Among 13 crystals that contain rhodium, which has a maximum atomic spin moment of 1.7 μB, within 0.2 μB? To find out, we calculated the maximum atomic spin moment of one candidate at a time with PBE+U in VASP.

Earlier calculations give the volume per atom of every candidate. These values are collected in the table below.

| candidate | volume per atom (Å³) |
|---|---|
| ZnCoRhO4 (P4_122) | 11.2 |
| CoAgRhF6 (P4_2nm) | 13.8 |
| Eu2Rh6Ir6P7 (P-3) | 15.0 |
| Cr2RhP2O10 (P2_1/c) | 11.7 |
| CoRhO3 (Cmcm) | 11.0 |
| Gd2Rh5C4 (Fmmm) | 13.4 |
| Gd3Ga2Rh2 (Pbcm) | 21.8 |
| GdRh2As2 (P4/nmm) | 18.1 |
| Gd3Rh4Ru (Cmcm) | 19.2 |
| Gd3Rh5B2 (P4/mbm) | 16.2 |
| CdCoRhO4 (Pnma) | 10.4 |
| Eu2Rh9B6 (P6/mmm) | 14.0 |
| Ba3CrRhO6 (R-3c) | 15.3 |

In earlier results for crystals that contain rhodium, the volume per atom and the maximum atomic spin moment mostly rise together, so that a larger volume per atom goes with a larger maximum atomic spin moment. We use this to pick candidates. Starting with GdRh2As2, we obtain a maximum atomic spin moment of 6.9 μB. Since the result is too high, we moved to a smaller volume per atom and calculated CoRhO3 (11.0 Å³), obtaining 2.7 μB. Too high a value calls for a smaller volume per atom. The next candidate is CdCoRhO4, at 10.4 Å³, and it gives 0.0 μB. We ended the search at this point. Both the values obtained so far and the rule used to pick candidates indicate that the wanted crystal should have a volume per atom between 10.4 Å³ and 11.0 Å³. No candidate left untried lies in this window. The nearest value came from CoRhO3 (2.7 μB).